**Tuning the volume per atom of Mo4Se5S3 (P3m1) by biaxial strain in the (0001) plane**

This search looks for the biaxial strain in the (0001) plane that brings the volume per atom of Mo4Se5S3 (P3m1) to 18.48 Å³. A deviation of up to 0.05 Å³ is accepted. All runs use PBE+D3(BJ) in GPAW. Only the settings -1.6, -0.8, 0, +0.8 and +1.6 % were available for the runs.

The first run, at 0 %, gives 18.74 Å³. The value obtained so far is too high. Since stretching a crystal usually gives it more volume, the search moves to -1.6 %. This run gives 18.25 Å³.

The last two runs suggest, on a straight line, a setting of about -0.85 %. The closest available choice is -0.8 %, which gives 18.49 Å³. The result is within the tolerance. No further runs are needed.